Minimum direct gap across a set of crystals of space group Cc

Among 14 crystals of space group Cc, a crystal with a minimum direct gap within 0.1 eV of 2.2 eV is sought. Each candidate is calculated in turn with PBEsol, using VASP. For each candidate, the formation energy from earlier calculations is given in the table.

```
candidate	formation energy (eV/atom)
SiGe5P8	0.12
Zn4GeS6	-0.60
Li2GeS3	-0.91
LiAgCO3	-1.35
AlIn2As3	-0.27
Cd2PbS3	-0.50
AlGaS3	-0.87
SiGeP2O	-0.61
Al2GaP3	-0.51
ZnCd2Se3	-0.59
In2S3	-0.56
Cu2GeS3	-0.37
LiNbSO2	-2.00
GaAl3As4	-0.40
```

The choice is guided by earlier results for crystals of space group Cc, in which a higher formation energy mostly coincides with a smaller minimum direct gap.

A first calculation for Zn4GeS6 gives 1.3 eV. Being below the target, this calls for a lower formation energy. LiAgCO3, at -1.35 eV/atom, gives 2.4 eV. This is too high, so a crystal with a higher formation energy is next: Li2GeS3, with a formation energy of -0.91 eV/atom. It gives 2.5 eV. Against the rule of thumb, the value for Li2GeS3 departs from the target. The formation energy is therefore only a partial guide, and the search continues. Being above the target, this calls for a higher formation energy. SiGeP2O, at -0.61 eV/atom, gives 1.2 eV. A straight line through the last two results puts the target at a formation energy of about -0.84 eV/atom. Of the remaining candidates, AlGaS3 comes nearest (-0.87 eV/atom) and gives 2.2 eV. With a result inside the tolerance, this is the crystal sought, found after five runs.